At which pressure does the lattice parameter a of SrSnO3 (I4/mcm) reach 5.676 Å, within 0.004 Å? Calculations with r2SCAN in VASP 6.6.1 answer this. Values are available at 0, 1.5, 3 and 6 GPa. Other settings have no entries.

We start at 0 GPa. This gives 5.685 Å. Because pressure usually shortens the lattice parameters, a value that is too high calls for a move to 3 GPa. The run with 3 GPa gives 5.648 Å. The target lies between the results at 0 GPa and 3 GPa. So the next run is at 1.5 GPa, between them. It gives 5.666 Å. No setting meets the target. 0 GPa and 1.5 GPa are neighbours, and the target of 5.676 Å lies between their results. Neither result is within the tolerance. The closest is 0 GPa, with 5.685 Å. A straight line between the two results reaches 5.676 Å at about 0.7 GPa.